## The pressure needed for a set minimum optical phonon frequency of MgZnSe2 (R-3m)

Which pressure brings the minimum optical phonon frequency of MgZnSe2 (R-3m) to 51.6 cm⁻¹ within 0.6 cm⁻¹? PBE runs in VASP decide it. Settings other than 0, 0.5, 1 and 1.5 GPa cannot be run.

Beginning at 0 GPa: 39.0 cm⁻¹. Since the first run already sat at an end of the range and came out too low, the search can only move the other way. 0.5 GPa gives 43.7 cm⁻¹. The last two points, joined by a straight line, give about 1.34 GPa. Closest available is 1.5 GPa, giving 51.6 cm⁻¹. This lies within tolerance. No further runs are needed.